## Searching crystals with the rock-salt structure that contain nitrogen for a target density of states near the Fermi level

I searched 8 crystals with the rock-salt structure that contain nitrogen for a density of states near the Fermi level of 0.41 states/eV per atom, allowing 0.03 states/eV per atom either way, calculating one candidate at a time with PBE in SIESTA.

Each candidate's mean nearest-neighbour distance is known from earlier calculations and is given in the following table.

| candidate | mean nearest-neighbour distance (Å) |
|---|---|
| InN | 2.3713 |
| WN | 2.1851 |
| ScN | 2.2584 |
| TiN | 2.1274 |
| HfN | 2.2740 |
| MoN | 2.1742 |
| TaN | 2.2113 |
| ZrN | 2.3022 |

I chose candidates using a trend from earlier results for crystals with the rock-salt structure that contain nitrogen. Within this group, a larger mean nearest-neighbour distance is mostly accompanied by a lower density of states near the Fermi level.

1. I calculated WN first. The result was 0.68 states/eV per atom.
2. That is too high, so I moved to a crystal with a larger mean nearest-neighbour distance: ScN, at 2.2584 Å. It gave 0.02 states/eV per atom.
3. From a linear estimate through the last two results, the target lies near a mean nearest-neighbour distance of 2.2151 Å. The closest remaining candidate is TaN, at 2.2113 Å. It gave 0.42 states/eV per atom.

The value is close enough to 0.41 states/eV per atom, so this crystal is the one I wanted, found after three runs.